We want the biaxial strain in the (100) plane at which SrTaNO2 (I4/mcm) has a density of 8.082 g/cm³. A deviation of up to 0.020 g/cm³ is acceptable. The calculations use r2SCAN in the unnamed plane-wave code. Only the settings 0, +1.5, +3 and +4.5 % are available for the calculations.

A first calculation at +3 % yields 7.749 g/cm³.
Physics helps here: stretching a crystal usually lowers its density. The current value is too low. So we move to 0 %. Its result is 8.070 g/cm³.
That is close enough to 8.082 g/cm³. No further run is needed.